# Finding a target formation energy among crystals that contain potassium

One candidate at a time, the formation energy of 13 crystals that contain potassium is calculated with MACE-MPA-0 in MACE 0.3.16 until one comes to −1.13 eV/atom, within 0.10 eV/atom.

The mean nearest-neighbour distance of each candidate is known from previous calculations:

```
candidate,structure,mean nearest-neighbour distance (Å)
KSrTaNbO6,F-43m,2.188
K4ZnAsP,R3m,2.867
K3TaSb2O9,Cmmm,2.175
KScZr2O6,I-42m,2.186
K5AgS3,P-62m,2.893
KEuAl2Au2,Cm,2.821
KFe2Sb2,I4/mmm,2.774
KHgSe,C2/m,2.965
KLaZr2O6,P4/mmm,2.249
K2SiO3,Cmc2_1,1.993
K2HgO2,I4/mmm,2.277
KPbAs,P6_3/mmc,3.168
KYSn2O6,Fm-3m,2.203
```

Among crystals that contain potassium, a larger mean nearest-neighbour distance mostly goes with a higher formation energy, according to earlier results. The search uses this.

The search starts with KFe2Sb2, which gives −0.05 eV/atom. The result exceeds the target. Next is a crystal with a smaller mean nearest-neighbour distance, K2HgO2 (2.277 Å), which gives −1.18 eV/atom. The target value −1.13 eV/atom is met by this crystal, and the search stops.